### Screening of crystals of space group Pm for a target Young's modulus

A Young's modulus of 108.4 GPa, to within 7.0 GPa, is sought among 12 crystals of space group Pm. One candidate at a time is calculated with PBEsol in Quantum ESPRESSO. Earlier calculations have given the volume per atom for every candidate. These values are collected below.

```
candidate,volume per atom (Å³)
ScAl2GaN4,11.59
Hf5GeN8,15.17
AlGa2InAsP3,22.06
Mg2ZnCdSe4,25.64
ScZnAlSnN4,12.80
ScAlB2N4,8.50
Zn4TeSe2S,22.83
ScGa2InN4,13.00
AlGaIn2As2P2,23.96
Mg2ZnCdTe4,32.16
Al4PN3,12.50
MgBe3O4,8.05
```

In earlier results for crystals of space group Pm, the volume per atom and the Young's modulus mostly change in opposite directions: a larger volume per atom is accompanied by a lower Young's modulus. The choice of candidates follows this trend. Starting with MgBe3O4, the result is 230.8 GPa. Too high a value calls for a larger volume per atom, and AlGa2InAsP3, with 22.06 Å³, is calculated next, yielding 106.7 GPa. The target, 108.4 GPa, is met by this crystal, which is therefore the one sought.